Target lattice parameter a of Y2Sc3N5 (C2/m) and the corresponding share of Y replaced by Ga

Calculations with PET-MAD-S 1.6 in UPET were used to find the share of Y replaced by Ga at which Y2Sc3N5 (C2/m) attains a lattice parameter a of 10.30 Å, within 0.02 Å. The settings available for the runs are limited to 0, 25, 50, 75 and 100 %.

The calculation at 100 %, the first of the series, gave 9.70 Å.
With the first run placed at the end of the range and its value found to be too low, the settings on one side were excluded. The calculation at 50 % followed and gave 10.29 Å.
The value agrees with the target of 10.30 Å within the tolerance, and the search was therefore stopped after two runs.